### Searching crystals that contain calcium for a target formation energy

The aim is to find, among 11 crystals that contain calcium, one with a formation energy of -2.373 eV/atom (tolerance 0.100 eV/atom). Each candidate is calculated in turn with PBE in GPAW. From earlier calculations, the candidates have the following volumes per atom:

| candidate | structure | volume per atom (Å³) |
|---|---|---|
| CaMg2Sb2 | P-3m1 | 28.7 |
| BaCaTi2O6 | Pmm2 | 13.1 |
| Ca2CdPd | Amm2 | 27.1 |
| CaMgF4 | Cmc2_1 | 13.0 |
| SrCaFe4As4 | Cmmm | 17.6 |
| CaSnF4 | P2_1 | 18.0 |
| SrCaHfTiO6 | F-43m | 13.0 |
| CaGaGeH | P3m1 | 18.1 |
| CaAlSi | P-6m2 | 22.4 |
| CaYAgGe | C2/m | 25.2 |
| Ca2TaBiO6 | I4/m | 14.4 |

Earlier results show that, for crystals that contain calcium, the formation energy is mostly higher when the volume per atom is larger. This guides which candidate comes next. We start with CaYAgGe, which gives -0.497 eV/atom. Too high. Next is SrCaFe4As4, with the smaller volume per atom of 17.6 Å³, giving -0.502 eV/atom. Above the target, hence CaMgF4 next, whose volume per atom of 13.0 Å³ is smaller. Result: -3.651 eV/atom. From a straight line through the last two points, the volume per atom should be near 14.9 Å³. We choose Ca2TaBiO6, with 14.4 Å³, and obtain -2.423 eV/atom. The result is within tolerance, so this is the crystal sought, and the search ends after four runs.